Finding the biaxial strain in the (0001) plane that gives Mg2Cu3Au (R-3m) a chosen mean nearest-neighbour distance

We look for the biaxial strain in the (0001) plane that gives Mg2Cu3Au (R-3m) a mean nearest-neighbour distance of 2.6972 Å, to within 0.0020 Å. Each run is a PBE calculation in VASP 6.6.1. Only a limited set of settings is available. It consists of -0.75, 0, +0.75 and +1.5 %.

First try: +0.75 %. This gives 2.6817 Å.

We know that stretching a crystal usually moves its atoms apart. The current value is too low. This points to +1.5 % as the next setting. The result is 2.6968 Å.

It meets the tolerance. In total the search took two runs.